The question here is which pressure gives TaReTeSe3 (P3m1) a lattice parameter c of 12.27 Å, within 0.02 Å. It is answered by a series of PBE+D3(BJ) calculations in VASP 6.6.1. Calculations are available only at the settings 0, 1.5, 3 and 6 GPa.

At 0 GPa, the first calculation yields 12.58 Å.

At this stage the value was too high. It is known that pressure usually shortens the lattice parameters. The search therefore turned to 3 GPa, and the result was 12.27 Å. This meets the target of 12.27 Å within the tolerance, and the search concludes after two runs.